Search over biaxial strain in the plane normal to [001] for a target shortest interatomic distance of BaMg2FeH8 (P-3m1)

The aim was to find the biaxial strain in the plane normal to [001] at which the shortest interatomic distance of BaMg2FeH8 (P-3m1) reached 1.559 Å, within 0.001 Å. Each run was an r2SCAN calculation in the unnamed plane-wave code. Runs were possible only at -1.81, -1.13, 0, +1.32 and +4.36 %.

At 0 %, the first result was 1.565 Å. At this point the result was too high. It is known that stretching a crystal usually moves its atoms apart, so the search moved to -1.81 %. This gave 1.559 Å. Since this lay within the tolerance, the search was complete.